Target: a density of 9.740 g/cm³ for TaVC2 (P-6), within 0.009 g/cm³. The setting varied is biaxial strain in the (11-20) plane, and each run is carried out with MACE-MPA-0 in MACE 0.3.16. No intermediate settings are available, as runs are limited to -2.4, -1.2, 0 and +1.2 %.

A first calculation at +1.2 % returns 9.568 g/cm³. Because stretching a crystal usually lowers its density and the current value is too low, the workflow selects -1.2 % as the next setting. It returns 9.664 g/cm³.

A linear estimate from the last two results puts the target at roughly -3.1 %, so the next run is at -2.4 %. It gives 9.739 g/cm³. The result is close enough to 9.740 g/cm³, and the search stops here after three runs.